### Setting share of Ge replaced by Sn to reach a chosen volume per atom in GeS2 (P4_2/nmc)

The volume per atom of GeS2 (P4_2/nmc) is to be brought to 22.374 Å³, within 0.200 Å³, by adjusting the share of Ge replaced by Sn. All runs use PBE+D3(BJ) in the unnamed plane-wave code. Results can be obtained at 0, 25, 50, 75 and 100 %. Intermediate or additional settings are not available.

A first calculation is made at 100 %, with the result 25.433 Å³. An extreme setting was used for the first run, and the resulting value exceeded the target. The remaining settings all lie on one side of it. Of these, 50 % came next and gave 23.798 Å³.

A linear estimate from the last two results places the target near 6 %. At 0 %, the closest setting available, the value is 21.965 Å³. Since the target falls between the values at 0 % and 50 %, the next run is made at 25 %, between them, and yields 22.870 Å³. The search ends without a suitable setting. Settings 0 % and 25 % are adjacent and bracket the target of 22.374 Å³, but both results fall outside the tolerance. Of the two, 0 % comes closest, at 21.965 Å³. A straight line between them would meet the target near 11 %.

All runs are summarised in the following table in chronological order.

| share replaced (%) | volume per atom (Å³) |
|---|---|
| 100 | 25.433 |
| 50 | 23.798 |
| 0 | 21.965 |
| 25 | 22.870 |